This section determines the biaxial strain in the (0001) plane for which Si3N4 (P31c) has a band gap of 6.656 eV, with a tolerance of 0.030 eV. The calculations were done with VASP 6.6.1 at the r2SCAN0 level. Structures were taken from a prior relaxation with PBEsol. Only the settings 0, +1, +2 and +3 % can be run.

The search starts at 0 %, with a result of 7.262 eV. Because the first run was made at an end setting and gave a value above the target, the search can continue on one side only. The next run uses +1 % and gives 7.070 eV. A straight line through the last two points meets the target at about +3.2 %, so the next run is at +3 %, the nearest available setting. It gives 6.649 eV. This is within the tolerance, and the search ends.